At which pressure does the mean nearest-neighbour distance of Pd5Si3Ge2 (C2/m) come to 2.4155 Å? The answer is found by calculations with PET-OMAD-S in UPET. A deviation of up to 0.0010 Å is accepted. The available settings are limited to 0, 2, 4 and 6 GPa.

The starting setting is 0 GPa. The calculated value there is 2.4350 Å. The value so far is too high. Since pressure usually brings the atoms closer together, the next setting is taken from the side this points to. That setting is 4 GPa. It gives 2.4195 Å. The change moved the value toward the target without reaching it. The next run continues in the same direction, at 6 GPa. It gives 2.4125 Å. The target of 2.4155 Å lies between the results for 4 GPa and 6 GPa. These two settings are neighbours in the available range. Neither result is within the tolerance. The closest is 6 GPa, with 2.4125 Å. A straight line between the two results reaches the target at about 5.1 GPa.